Which of 11 crystals of space group Cm reaches a band gap of 3.2 eV, within 0.1 eV? We answer by computing candidates in turn with PBE+D3(BJ) in SIESTA. All structures had been relaxed with PBE before these calculations. Each candidate is listed with its known mean atomic mass.

```
candidate    mean atomic mass (u)
Al2GaInO6                   33.45
Al3Ga3As2N4                 41.33
GaInS3                      56.14
Al3BP4                      26.96
Ga3AlAs4                    66.98
Al2GaN3                     27.62
Al4SbAsP2                   45.82
Ga2InN3                     49.38
Na4SiGeO6                   24.06
Ga5Sb2As3                   81.69
AlGa2InO6                   37.72
```

Among crystals of space group Cm, those with a higher mean atomic mass mostly have a smaller band gap, according to earlier results. The search uses this trend.

Our first candidate, GaInS3, yields 1.0 eV.

This falls short of the target. The next candidate has a lower mean atomic mass. We choose Na4SiGeO6, with 24.06 u, which yields 3.2 eV.

This lies within the tolerance, so this crystal is the one looked for.